**Elastic constant C33 of crystals of space group P4/mmm that contain tungsten and selection of a candidate**

This search concerns 11 crystals of space group P4/mmm that contain tungsten, of which one with an elastic constant C33 within 8 GPa of 437 GPa is to be found. Each candidate is evaluated separately in the unnamed code with r2SCAN. The formation energy of each candidate is known from earlier calculations and is listed below.

| candidate | formation energy (eV/atom) |
|---|---|
| Ta3Ru2W | -0.3323 |
| WMoO6 | -2.1090 |
| Ta2PtW | -0.3040 |
| Al5CuRuW | -0.3469 |
| WMoSi2Ge2 | -0.1711 |
| Nb5WMo4 | -0.1150 |
| VWSi4 | -0.3620 |
| AgIr2W | 0.0078 |
| Ta2IrW | -0.3563 |
| CuIr2W | -0.1146 |
| AlCo2W | -0.1944 |

In earlier results for crystals of space group P4/mmm that contain tungsten, the formation energy and the elastic constant C33 mostly move in opposite directions: a higher formation energy goes with a lower elastic constant C33. This trend is used in selecting the next candidate.

1. Starting with AgIr2W, a value of 307 GPa was obtained.
2. As the last result is too low, VWSi4, with a lower formation energy (-0.3620 eV/atom), was calculated next and gave 514 GPa.
3. A linear estimate from the last two points places the target near a formation energy of -0.2244 eV/atom. The closest remaining candidate is AlCo2W, at -0.1944 eV/atom, which yielded 387 GPa.
4. Joining the last two results by a straight line, the target corresponds to a formation energy of approximately -0.2604 eV/atom. The calculation for Ta2PtW, the nearest remaining candidate at -0.3040 eV/atom, gave 335 GPa.
5. Against the expected trend, Ta2PtW moved the value further from the target. Factors other than the formation energy therefore play a part, and the search goes on. Being below the target, the result points to a lower formation energy. For Ta2IrW (formation energy -0.3563 eV/atom), the calculation gave 443 GPa.

The value falls within the tolerance, so the search was stopped at this crystal.